Which biaxial strain in the (10-10) plane gives Nb3CrS6 (P6_322) the wanted maximum atomic spin moment

We searched for the biaxial strain in the (10-10) plane that gave Nb3CrS6 (P6_322) a maximum atomic spin moment of 2.529 μB, within 0.006 μB. The calculations used PBEsol in the unnamed code. We could run the calculations at 0, +0.5, +1 and +1.5 % and at no other settings.

First we tried 0 %. That gave 2.457 μB.

The first run had used the setting at one end of the range. Its result was too low. Only settings on one side were left. The next was +0.5 %. It gave 2.484 μB.

The linear estimate from the last two runs was about +1.33 %. The nearest setting we could use was +1.5 %. There the value was 2.541 μB.

The runs at +0.5 % and +1.5 % bracketed the target. The next run was at +1 %, in between. It gave 2.512 μB.

We stopped here. The neighbours +1 % and +1.5 % gave results on either side of the target of 2.529 μB, but both fell outside the tolerance. The closer was +1.5 %, at 2.541 μB. Interpolating linearly between them gave roughly +1.29 %.